### Matching a required density within crystals of space group R3m that contain antimony

Among 8 crystals of space group R3m that contain antimony, I looked for one with a density of 4.974 g/cm³ to within 0.200 g/cm³, running HSE06 in the unnamed code on one candidate after the other. The mean atomic mass is already known for every candidate and is listed below.

```
candidate,mean atomic mass (u)
In2Au2PdSb,142
Al5Sb3P2,56
Al2In3Sb5,101
AgSbSeS,85
Ga5Sb3P2,78
In5Sb3P2,100
AlGa4Sb4N,81
In2Au2SnSb,144
```

The choice follows a trend seen in earlier results for crystals of space group R3m that contain antimony: those with a higher mean atomic mass mostly have a higher density as well. The first candidate is AgSbSeS, with a density of 6.262 g/cm³. The result is above the target, so I moved to a crystal with a lower mean atomic mass, namely Ga5Sb3P2 at 78 u. It gives 5.076 g/cm³. That matches the target within the tolerance, so the search stops with this crystal.